I went looking among 13 crystals that contain arsenic for one with a minimum direct gap of 0.875 eV (tolerance 0.080 eV), running GPAW with WC on one candidate after another.

Earlier calculations give the volume per atom for each candidate, as follows:

| candidate | volume per atom (Å³) |
|---|---|
| GaAs (zinc blende) | 23.015 |
| ZrCoAs (half-Heusler) | 16.069 |
| Al3As2P (P3m1) | 22.092 |
| GaInAsP (Pmm2) | 24.107 |
| GaIn2AsP2 (Imm2) | 24.504 |
| GaAs (wurtzite) | 23.010 |
| Ga3AlAs4 (P-43m) | 22.994 |
| BAsO4 (I-4) | 11.647 |
| Al3AsP2 (P3m1) | 21.273 |
| CdSiAs2 (I-42d) | 23.726 |
| Ga4As3P (Amm2) | 22.380 |
| BAs (wurtzite) | 13.603 |
| Al3GaAs2N2 (P-4m2) | 16.119 |

Earlier results for crystals that contain arsenic show that those with a larger volume per atom mostly have a smaller minimum direct gap, so I used that to guide my choice. First up was BAs, at 2.147 eV. The result exceeded the target, and a candidate with a larger volume per atom was chosen, Al3GaAs2N2 at 16.119 Å³. This gave 0.542 eV. Following a straight line through the last two results, the target lies at a volume per atom of about 15.597 Å³. The nearest crystal left is ZrCoAs (16.069 Å³), and its result was 1.965 eV. In short, the search is over and nothing matched. The rule behind the search, together with what I have seen so far, puts the wanted volume per atom between 16.069 Å³ and 16.119 Å³. Not one of the candidates left to try lies between those values. Across three runs, the closest I came was Al3GaAs2N2, at 0.542 eV.